# Looking for a target band gap among crystals of space group C2/m

This search goes through 15 crystals of space group C2/m to find one with a band gap of 3.0 eV, within 0.2 eV. The band gap is calculated for one candidate at a time, using HSE06@PBE in GPAW 26.7.0. The crystal structures had been relaxed with PBEsol before these calculations.

The table below gives the mean atomic mass of each candidate, which is known beforehand.

```
candidate,mean atomic mass (u)
ZrSiO4,30.6
LaAgW2O8,61.9
Sr2HfSnO6,56.8
CaH2CClO3,17.2
Li2TaNbO6,38.4
KNaGa2O4,33.2
Ag2CO3,46.0
AgNbO3,49.8
K3GaO3,33.6
KY2AgO4,48.6
Pb5Se3S2,133.7
Rb2TeSe4,87.8
TaAlO4,45.3
NaLiCO3,15.0
Sr3CdF8,43.9
```

To choose among the candidates, we lean on earlier results for crystals of space group C2/m. In those, a higher mean atomic mass mostly came with a smaller band gap.

Our first calculation is for K3GaO3. The result is 4.4 eV. That is too high. The next candidate, AgNbO3, has a higher mean atomic mass (49.8 u) and gives 2.9 eV. So this crystal matches within the tolerance, and the search stops here.